# Screening crystals of three elements by minimum direct gap

Using mBJ in VASP 6.6.1, I calculate the minimum direct gap of one candidate at a time until one of 13 crystals of three elements reaches 1.478 eV, within 0.100 eV. The crystal structures used here had already been relaxed with PBEsol. I do not need to calculate the mean atomic mass. It is known for all candidates and listed here.

<table>
<tr><th>candidate</th><th>structure</th><th>mean atomic mass (u)</th></tr>
<tr><td>MgSnO3</td><td>I4/mcm</td><td>38.2</td></tr>
<tr><td>Mg2ZnO3</td><td>Pmmm</td><td>27.0</td></tr>
<tr><td>Al5Sb3As2</td><td>I-4m2</td><td>65.0</td></tr>
<tr><td>RbLuTe2</td><td>I4/mcm</td><td>128.9</td></tr>
<tr><td>CdH2O2</td><td>Cm</td><td>29.3</td></tr>
<tr><td>Mg2TeS</td><td>P3m1</td><td>52.1</td></tr>
<tr><td>NbAlO4</td><td>P-42_1m</td><td>30.6</td></tr>
<tr><td>CuSbS2</td><td>R3m</td><td>62.4</td></tr>
<tr><td>GaAl3As4</td><td>Pm</td><td>56.3</td></tr>
<tr><td>AgAu7O4</td><td>P2/m</td><td>129.2</td></tr>
<tr><td>Ca6TiO8</td><td>Fm-3m</td><td>27.8</td></tr>
<tr><td>Al5SbP4</td><td>I-4</td><td>38.1</td></tr>
<tr><td>Zn2CdO3</td><td>Cm</td><td>48.5</td></tr>
</table>

Among crystals of three elements, a higher mean atomic mass mostly goes with a smaller minimum direct gap, as earlier results show. This tells me which candidate to try.

I start with GaAl3As4, whose minimum direct gap comes out as 1.929 eV. Too high, so the next candidate should have a higher mean atomic mass. I pick Al5Sb3As2, with 65.0 u, which gives 1.447 eV. With this crystal I have found the one with 1.478 eV, after two runs in all.